The goal is a Fermi velocity of 5.0 ×10⁵ m/s, with a tolerance of 0.1 ×10⁵ m/s. We go through 11 crystals of space group P-6m2 one at a time and calculate the Fermi velocity with LDA in CP2K. Before these calculations, we relax all crystal structures with PBE. The table below lists the known mean atomic mass for every candidate.

| candidate | mean atomic mass (u) |
|---|---|
| Cr2SbP | 64.2 |
| Mn2BiSb | 110.2 |
| Ni2SeS | 57.1 |
| Fe2TeSe | 79.6 |
| Cu2BiSb | 114.5 |
| ZrTiGe2 | 71.1 |
| Cr2AsP | 52.5 |
| Cr2BiP | 86.0 |
| Cr2GeP | 51.9 |
| VMoN2 | 43.7 |
| Cr2SiP | 40.8 |

The search draws on earlier results for crystals of space group P-6m2, which show that a higher mean atomic mass mostly comes with a higher Fermi velocity.

For the first candidate, Fe2TeSe, the calculation yields a Fermi velocity of 2.7 ×10⁵ m/s. Too low, so we turn to Mn2BiSb, whose mean atomic mass of 110.2 u is higher. It gives 5.0 ×10⁵ m/s. This meets the target of 5.0 ×10⁵ m/s, and the search stops after two runs.